**Finding the biaxial strain in the (001) plane that gives AlGa2N3 (Cc) the wanted density**

The question here is at which biaxial strain in the (001) plane the density of AlGa2N3 (Cc) reaches 5.486 g/cm³, within 0.010 g/cm³. We answer it with PET-MAD-S 1.6 calculations in UPET 0.3.1. Only a fixed set of settings is available for runs, namely -3, -2, -1 and 0 %.

At 0 %, the first calculation gives 5.220 g/cm³. The value so far is too low. Since stretching a crystal usually lowers its density, the next setting to try is −1 %, and it gives 5.304 g/cm³.

From a straight line through the last two points, the target should be at roughly −3.2 %. At −3 %, the nearest setting, we get 5.482 g/cm³. This falls inside the tolerance, so the search is finished.